**Reaching a target mean nearest-neighbour distance in BaSrTi2O6 (I4mm) by adjusting the strain along [100] under uniaxial stress**

Which strain along [100] under uniaxial stress gives BaSrTi2O6 (I4mm) a mean nearest-neighbour distance of 2.0668 Å, within 0.0020 Å? Calculations with PET-OMAD-S+D3(BJ), carried out in UPET, settle this. Runs can be carried out at -2, -1, 0 and +1 %, and at no other setting.

At -1 %, the first calculation gives 2.0762 Å. So far the value is too high. The relevant fact is that stretching a crystal usually moves its atoms apart. Accordingly, -2 % is tried next. Its result is 2.0667 Å. With this value the target is reached within the tolerance. The search is complete.